**Finding the right biaxial strain in the (0001) plane for a target volume per atom in Ru (hcp)**

For Ru (hcp), I searched for the biaxial strain in the (0001) plane that sets its volume per atom to 13.23 Å³, within 0.03 Å³, using SCAN in GPAW. The settings available to me were limited to -1.6, -0.8, 0, +0.8 and +1.6 %.

At 0 %, the result is 13.38 Å³. So far the value was too high. It is well established that stretching a crystal usually gives it more volume, so the next setting to try was -0.8 %, and it gave 13.23 Å³. So -0.8 % does it, giving 13.23 Å³. The search needed two runs.